### Finding the pressure at which CuPt (R-3m) reaches a target product of resistivity and mean free path

The question here is the pressure at which the product of resistivity and mean free path of CuPt (R-3m) comes to 8.06 ×10⁻¹⁶ Ω m², within 0.02 ×10⁻¹⁶ Ω m². It is answered by calculations with r2SCAN in the unnamed plane-wave code. Calculations can be done at 0, 5, 10, 15 and 20 GPa and at no other setting.

The first run, at 0 GPa, gives 8.15 ×10⁻¹⁶ Ω m². A value that is too high at the outermost setting leaves a single direction open. The search therefore continues with 5 GPa and obtains 8.05 ×10⁻¹⁶ Ω m². With this value the target of 8.06 ×10⁻¹⁶ Ω m² is met, and no further run is needed.